This search aims to find the pressure at which LiCl (wurtzite) attains a change in volume per atom of −3.8 %, to within 0.4 %, using PBE calculations in GPAW. Because the runs could be performed only at 1, 2, 3 and 4 GPa, the search for the wanted value is restricted to these settings.

Starting at 4 GPa, the calculation returns −11.4 %. With the first run at a limit of the range and its value too low, the search could move in one direction only. It turned next to 3 GPa, and the result was −9.2 %. From the last two runs, a linear estimate puts the target at roughly 0.5 GPa. At 1 GPa, the closest setting available, the result is −3.6 %. This lies within the tolerance, so the search ends here.